The question is which of 11 crystals that contain nitrogen has a density of 7.076 g/cm³, within 0.300 g/cm³. The density is calculated with r2SCAN+rVV10 in VASP, one candidate at a time.

The table below gives the known mean atomic mass of every candidate.

| candidate | mean atomic mass (u) |
|---|---|
| Ti2TaNbN4 (P2/m) | 53.2 |
| ZrTa2NbN4 (P2/m) | 75.3 |
| B2PN (P-3m1) | 16.7 |
| LaN (rock salt) | 76.5 |
| HfBrN (R-3m) | 90.8 |
| Ga2IN (P-6m2) | 70.1 |
| AlB2PN2 (I-4m2) | 17.9 |
| WN (WC type) | 98.9 |
| Ti3NO2 (P-3m1) | 31.6 |
| Ga2PN (P-3m1) | 46.1 |
| CoC2S2N2 (C2/m) | 25.0 |

In earlier results for crystals that contain nitrogen, the mean atomic mass and the density mostly rise together, and this relation guided which candidate came next.

A calculation for Ga2IN, the first candidate, yields 5.423 g/cm³. The result lies below the target, and the search moves to a higher mean atomic mass. For LaN (76.5 u) the calculation yields 6.866 g/cm³. This crystal is therefore the one that was sought, and the search ended there.